# Searching over pressure for a target change in volume per atom in Ni3Ge (Cu3Au type)

Our question: at what pressure does the change in volume per atom of Ni3Ge (Cu3Au type) reach -3.53 %, within 0.10 %? We answer it with PET-OMAD-S calculations in UPET 0.3.1. Runs are possible at 2, 4, 6 and 8 GPa, and at no other setting.

First try: 2 GPa. This gives -0.92 %. We started at the extreme setting. The value was too high. So we can only move in one direction, and 4 GPa comes next. It gives -1.81 %. Fit a straight line to the last two points. The target falls at roughly 7.9 GPa. So we run at 8 GPa, the nearest setting. We get -3.51 %. That meets the tolerance. No further runs are needed.